Finding the pressure that gives AlP (zinc blende) a target mean nearest-neighbour distance

At which pressure does the mean nearest-neighbour distance of AlP (zinc blende) come to 2.3663 Å, within 0.0010 Å? This was determined from PBE calculations in ABINIT 10.8.3. Only a fixed set of settings can be used for the runs, namely 0, 1, 2 and 3 GPa.

A first calculation was made at 0 GPa, giving 2.3848 Å. The value so far is too high. Since pressure usually brings the atoms closer together, the next run uses 1 GPa, which gives 2.3753 Å. A linear estimate from the last two runs puts the target at about 1.9 GPa. The closest setting available, 2 GPa, was used and gives 2.3663 Å. This falls within the tolerance, so the search is complete after three runs.